For Nb3Sb (Pm-3n), the share of Nb replaced by Ta is sought at which the formation energy comes to −0.27 eV/atom within 0.01 eV/atom. The runs use LAK in VASP 6.6.1. Calculations are available only at the following settings: 0, 33.3, 66.7, 83.3 and 100 %.

At 66.7 %, the first run yields −0.20 eV/atom. This is too high, and one run does not show which way to go. A second run at 83.3 % gives −0.16 eV/atom.

By a linear estimate, the target lies at about 38 %. The next run uses the nearest available setting, 33.3 %, and gives −0.27 eV/atom. The value falls inside the tolerance around the target, −0.27 eV/atom, and the search ends.